Which of 9 crystals of space group I-42m has a formation energy of -1.247 eV/atom, within 0.100 eV/atom? To find out, we calculate the formation energy for one candidate after another with SevenNet-l3i5 in SevenNet 0.13.0. From previous calculations we already know the volume per atom of each candidate. These values are listed here.

```
candidate	volume per atom (Å³)
BaZrAl2O6	11.040
LaLuSc2O6	12.847
Th4AsP3Te4	26.694
SrCdPb2S6	28.054
MgAg2GeTe4	33.006
LaLuIn2O6	13.741
CaSc2ZrO6	12.463
CaHfAl2O6	9.910
Cs3NbO8	20.371
```

Earlier results for crystals of space group I-42m show that those with a larger volume per atom mostly have a higher formation energy, and this guides which candidate to try next.

The search begins with LaLuSc2O6, at -3.399 eV/atom. Below target. The next choice is SrCdPb2S6, with a larger volume per atom of 28.054 Å³. Its result is -0.438 eV/atom. Because the result is too high, we choose Cs3NbO8 next, whose volume per atom of 20.371 Å³ is smaller. Its value is -1.355 eV/atom. Because the result is too low, we choose Th4AsP3Te4 next, whose volume per atom of 26.694 Å³ is larger. Its value is -1.189 eV/atom. Since the result agrees with the target value, -1.247 eV/atom, within the tolerance, this is the crystal we wanted.